For TiNbTeSe3 (P3m1), we search for the biaxial strain in the (0001) plane that yields a strain normal to the plane of −0.6 %, allowing a deviation of 0.1 %. Each trial is a calculation with rev-vdW-DF2 in VASP 6.6.1. Runs can be made at -1.5, -0.75, +0.75 and +1.5 %, but not at values in between or beyond these.

At −1.5 %, the initial run gives a value of 1.0 %. The result up to this point is too high. It is known that a crystal that is stretched in a plane usually gets thinner across it, so the setting has to be shifted accordingly, and with −0.75 % the calculation gives 0.6 %.

From the last two points, a straight line hits the target at about +1.50 %. Running at +1.5 %, as close as the settings allow, yields −1.1 %. The linear estimate based on the two most recent runs is about +0.84 %. Since +0.75 % is the nearest setting available, we calculate there and find −0.6 %. The result is close enough to the target value of −0.6 % to fall within the tolerance, and the search is complete after four runs.